# Search for a given density among crystals that contain silicon

The search looked for a density of 10.28 g/cm³, within 0.30 g/cm³, among 15 crystals that contain silicon. Each candidate was calculated in turn in VASP at the PBEsol level.

For all candidates, the mean atomic mass was known beforehand:

| candidate | structure | mean atomic mass (u) |
|---|---|---|
| Fe6Si3Ge2Sn | P3m1 | 57 |
| Nb4SiC3 | P6_3/mmc | 54 |
| V3Co2RuSi3 | Imm2 | 51 |
| W2MoSi6 | Fmmm | 70 |
| SnSiO4 | Cc | 35 |
| PdWSi | P-62m | 106 |
| CaCu2SiSeS3 | Cm | 46 |
| Ta2W2Si7Ge | Pm | 83 |
| SiGe3N4O2 | P1 | 33 |
| TiTaNbSi3 | I4mm | 68 |
| LiCu2Si | Heusler | 41 |
| Ni2PtSi3Ge3 | Amm2 | 68 |
| SiN2O7 | P6_3/m | 17 |
| CsSi | Cmcm | 80 |
| LaSi2 | P4_132 | 65 |

Among crystals that contain silicon, a higher mean atomic mass had mostly gone with a higher density in earlier results. The choice was guided by this. First, PdWSi was taken, giving a density of 12.48 g/cm³. A candidate with a lower mean atomic mass was needed because the result was too high. CsSi, with 80 u, gave 3.68 g/cm³. The value lay below the target, so Ta2W2Si7Ge, with a higher mean atomic mass (83 u), followed. It gave 9.83 g/cm³. After three runs, the search ended without a match. The results so far and the rule that guided the search placed the mean atomic mass of the wanted crystal between 83 u and 106 u, but none of the untried candidates fell in that range. The closest result was that of Ta2W2Si7Ge, at 9.83 g/cm³.